Among 11 crystals that contain hafnium, we look for one with a maximum zone-centre phonon frequency without LO shift of 847.1 cm⁻¹, within 20.0 cm⁻¹, calculating the maximum zone-centre phonon frequency without LO shift with MACE-MPA-0 in MACE 0.3.16 for one candidate at a time. Each candidate's mean nearest-neighbour distance is already available from earlier calculations, and we list these values here.

```
candidate           mean nearest-neighbour distance (Å)
KHf2AlO6 (P4/mmm)                                 2.198
ZrHfRuPb3O9 (P3m1)                                2.137
Zr2HfTiSe8 (P-42m)                                2.601
Zr2HfSiO8 (Pm)                                    1.971
Sr2HfPbO6 (Amm2)                                  2.179
HfAl8Co4 (I4/mmm)                                 2.523
HfSiGe2 (P3m1)                                    2.466
HfMn (CsCl type)                                  2.747
HfGeO4 (F-43m)                                    1.779
SrZrHfPbO6 (I-4)                                  2.206
BaSrHfPbO6 (F-43m)                                2.264
```

We are guided by earlier results for crystals that contain hafnium, in which a larger mean nearest-neighbour distance mostly came with a lower maximum zone-centre phonon frequency without LO shift.

Calculating ZrHfRuPb3O9 first, we find a maximum zone-centre phonon frequency without LO shift of 735.1 cm⁻¹. The value lies below the target, so we move to Zr2HfSiO8, whose smaller mean nearest-neighbour distance of 1.971 Å should help. It gives 838.1 cm⁻¹. That result lies within the tolerance, which makes this crystal the one sought. The search took two runs in total.